The strain along [100] under uniaxial stress at which the band gap of Li4PbSe2I2 (P4/mmm) reaches 0.679 eV, within 0.010 eV, was sought by calculations at the PBE level with Quantum ESPRESSO. The accessible settings are restricted to 0, +1.2, +2.4 and +3.6 %, and no runs are possible at any other value.

The first run, at +1.2 %, gave 0.804 eV. With the value above the target and only one run available, a second point was required. At +3.6 %, 0.680 eV was obtained. The target of 0.679 eV is thus met within the tolerance, and the search is ended after two runs.